## Identifying, among crystals that contain arsenic, a crystal of given minimum direct gap

Which of 14 crystals that contain arsenic has a minimum direct gap of 1.37 eV, within 0.10 eV, is determined by calculating the minimum direct gap of one candidate at a time with PBE in GPAW 26.7.0. The crystal structures had been relaxed beforehand with PBEsol. The mean atomic mass of each candidate is already known and is listed below.

| candidate | structure | mean atomic mass (u) |
|---|---|---|
| Ga2InAsP2 | Imm2 | 65 |
| Al2In2AsP3 | Pm | 56 |
| Ga5InAs6 | R3 | 76 |
| Ga5BAs6 | Pmm2 | 67 |
| Ga2InAs2P | Imm2 | 73 |
| SrAgAs | P4_2/mmc | 90 |
| LiAsO3 | R-3 | 26 |
| In7AsP6 | Cm | 76 |
| AlInAsP | Cc | 62 |
| Ga3AsP2 | P-4m2 | 58 |
| AlIn2AsP2 | I-4m2 | 66 |
| Al3AsP2 | Imm2 | 36 |
| Ga4SbAs2P3 | Cm | 64 |
| AlAsO4 | P3_221 | 28 |

Among crystals that contain arsenic, a higher mean atomic mass has in earlier results mostly gone with a smaller minimum direct gap, and the choice is made accordingly. For the first candidate, Ga5InAs6, the minimum direct gap comes out as 0.29 eV. This is below the target, so a crystal with a lower mean atomic mass is taken next: AlInAsP, with a mean atomic mass of 62 u. It gives 1.29 eV. The result agrees with the target of 1.37 eV within the tolerance, and this crystal is therefore the one that was sought.